Among 8 crystals of four elements, a crystal with a band gap of 0.76 eV, within 0.05 eV, was sought. Candidates were calculated one after another using TPSSh in VASP 6.6.1. Before these calculations, the structures had been relaxed with HSE06. Values of mean atomic mass, available in advance for all candidates, are listed here.

```
candidate   structure  mean atomic mass (u)
InCdAgSe3          Cc                    95
AlGaAg2O4       P-3m1                    47
Mg2ZnCdTe4         Cm                    92
AlGaAg2O4       P-6m2                    47
Ba2LaRuO6         P-1                    61
InGaZnO4          R3m                    45
MgAg2SnSe4      I-42m                    84
Cu2ZnSnS4         I-4                    55
```

The choice was guided by earlier results for crystals of four elements: in most of them, a higher mean atomic mass came with a smaller band gap.

The first calculation, for Ba2LaRuO6, gave 1.46 eV.

Being too high, the value called for a crystal with a higher mean atomic mass. MgAg2SnSe4, at 84 u, was chosen and gave 0.88 eV.

A straight line through the last two results put the target at a mean atomic mass of about 89 u. Of the remaining candidates, Mg2ZnCdTe4 came nearest, with 92 u, and it gave 2.20 eV.

Against the rule of thumb, the value for Mg2ZnCdTe4 lay further from the target, so mean atomic mass was not all that counted. More candidates followed. To bring the value down toward the target, InCdAgSe3 was taken next for its higher mean atomic mass of 95 u. The result was 0.73 eV.

With a result within the tolerance around the target of 0.76 eV, this crystal was taken as the match after four runs.